### Which of the crystals that contain cadmium meets the effective hole mass requirement

The task is to find which of 14 crystals that contain cadmium has an effective hole mass of 1.8 mₑ, within 0.1 mₑ. We calculate the effective hole mass one candidate at a time with PBE in GPAW. For each candidate, the minimum direct gap is known from earlier calculations and appears in the following table.

<table>
<tr><th>candidate</th><th>structure</th><th>minimum direct gap (eV)</th></tr>
<tr><td>Ba3Ta2CdO9</td><td>P-3m1</td><td>3.6</td></tr>
<tr><td>Li4CdP2</td><td>R-3m</td><td>1.4</td></tr>
<tr><td>CaCdSn2O6</td><td>R3</td><td>1.9</td></tr>
<tr><td>Zn2CdHgTe4</td><td>Cm</td><td>0.4</td></tr>
<tr><td>Ba3Mg2CdB3O9F3</td><td>R3</td><td>3.6</td></tr>
<tr><td>Zn2CdSe2S</td><td>I-4m2</td><td>1.0</td></tr>
<tr><td>ZnCdPb6Se8</td><td>P2/m</td><td>0.4</td></tr>
<tr><td>Zn2Cd3TeSe4</td><td>Cm</td><td>0.6</td></tr>
<tr><td>MgCd3Te4</td><td>Amm2</td><td>1.0</td></tr>
<tr><td>MgCdTe2</td><td>P-4m2</td><td>1.4</td></tr>
<tr><td>Sr3CdPtO6</td><td>R-3c</td><td>2.2</td></tr>
<tr><td>Zn3CdTe4</td><td>Amm2</td><td>0.8</td></tr>
<tr><td>Li2CdSiTe4</td><td>I-4</td><td>1.7</td></tr>
<tr><td>CaCdC2O6</td><td>R-3</td><td>4.2</td></tr>
</table>

Earlier results show a trend within crystals that contain cadmium. A larger minimum direct gap mostly comes with a larger effective hole mass, which points to the next candidate.

1. The first candidate is Zn2Cd3TeSe4, with an effective hole mass of 0.2 mₑ.
2. Below target. Next comes Sr3CdPtO6, with a larger minimum direct gap (2.2 eV), and the result is 1.7 mₑ.

This crystal satisfies the target of 1.8 mₑ within the tolerance, and the search closes after two runs.